# How to tune the strain normal to the plane of SiSn2C (R3m) through the biaxial strain in the (0001) plane

Our goal is a strain normal to the plane of 0.228 % for SiSn2C (R3m), within 0.040 %, and the setting we can change is the biaxial strain in the (0001) plane. We find it by running PBE calculations in GPAW. The settings available to us are limited to -1, -0.5, +0.5 and +1 %, so the search has to stay within these values.

As a starting point we choose −1 %, and the calculation gives 0.444 %. At this point the result is too high. Here a basic fact helps us: a crystal that is stretched in a plane usually gets thinner across it. Following it, we choose +0.5 % for the next run and obtain −0.198 %.

The last two runs define a straight line, and that line reaches the target near −0.50 %. The closest setting on offer is −0.5 %. It gives 0.215 %. That result lies within the tolerance, and we can stop here. The search took three runs.

Here is a summary of each run in this example, in the same order as they were carried out.

| strain (%) | normal strain (%) |
|---|---|
| −1 | 0.444 |
| 0.5 | −0.198 |
| −0.5 | 0.215 |